## Searching crystals that contain iridium for a chosen maximum zone-centre phonon frequency without LO shift

To find a maximum zone-centre phonon frequency without LO shift of 193 cm⁻¹, within 10 cm⁻¹, among 11 crystals that contain iridium, we evaluate the candidates one at a time with rev-vdW-DF2 in CP2K. The known mean atomic mass of the candidates is collected in the following table.

\begin{tabular}{lrr}
\hline
candidate & structure & mean atomic mass (u) \\
\hline
IrSe2 & rutile & 117 \\
AlIr & CsCl type & 110 \\
InIr3 & Cu3Au type & 173 \\
Ir3Pb & Cu3Au type & 196 \\
AlIr3 & Cu3Au type & 151 \\
IrS2 & rutile & 85 \\
IrSe2 & CdI2 type & 117 \\
Li2ZnIr & F-43m & 68 \\
LaIrP & I4\_1md & 121 \\
GaIr3 & Cu3Au type & 162 \\
IrO2 & rutile & 75 \\
\hline
\end{tabular}

For crystals that contain iridium, earlier results link a higher mean atomic mass to a lower maximum zone-centre phonon frequency without LO shift in most cases, and the search relies on this link.

The first candidate is IrO2, and its maximum zone-centre phonon frequency without LO shift is 745 cm⁻¹. The value lies above the target, and InIr3, with a higher mean atomic mass of 173 u, comes next. The calculation yields 202 cm⁻¹. The search therefore ends with this crystal, after two runs.